Our task is to locate the pressure that brings the lattice parameter a of Mg3Sb2 (P-3m1) to 4.50 Å, within 0.01 Å, by means of PBEsol calculations in VASP. Only the settings 0, 1, 2, 3 and 4 GPa may be used for runs. Intermediate values are not accessible.

At 0 GPa, the initial run gives 4.56 Å. Because pressure usually shortens the lattice parameters, a result that is too high tells us on which side of the current setting to look. The next run uses 1 GPa and yields 4.53 Å. From a linear estimate based on the last two runs, the target should be reached at about 2.0 GPa. The run at 2 GPa, the nearest possible setting, gives 4.50 Å. The result therefore meets the target within the tolerance. In total, three runs were needed.